The task is to find, among 14 crystals that contain copper, one whose maximum zone-centre phonon frequency without LO shift is 343.99 cm⁻¹ within 20.00 cm⁻¹. Candidates are calculated one by one with vdW-DF-C09, using SIESTA 5.4.2. Values of the volume per atom, known from earlier calculations, are available for all candidates and are gathered below.

| candidate | structure | volume per atom (Å³) |
|---|---|---|
| InCuAu2 | P4/mmm | 16.93 |
| Ga2Cu2SeS3 | C2 | 19.48 |
| Sc3CuO | Pm-3m | 15.74 |
| Zn2CuO3 | P3m1 | 11.64 |
| CuO | wurtzite | 11.10 |
| Al2CuPt | P-6m2 | 14.39 |
| Hf2Cu | I4/mmm | 18.03 |
| Cu2Rh | CdI2 type | 12.33 |
| In2Cu | I4/mcm | 19.52 |
| Cu2ZnSnSe4 | I-42m | 23.67 |
| InCu2Ag | F-43m | 15.18 |
| Al2CuAg | P-6m2 | 15.00 |
| GaInCu2O4 | P-3m1 | 12.47 |
| ScGaCu2O4 | P-3m1 | 11.84 |

Within crystals that contain copper, earlier results show the maximum zone-centre phonon frequency without LO shift mostly falling as the volume per atom rises, so that a larger volume per atom points to a lower maximum zone-centre phonon frequency without LO shift. This guides the selection. A first calculation, for ScGaCu2O4, yields a maximum zone-centre phonon frequency without LO shift of 742.22 cm⁻¹. The result lies above the target. The next candidate therefore has a larger volume per atom, namely Ga2Cu2SeS3 at 19.48 Å³, and gives 347.18 cm⁻¹. This crystal is the one sought, and the search ends after two runs.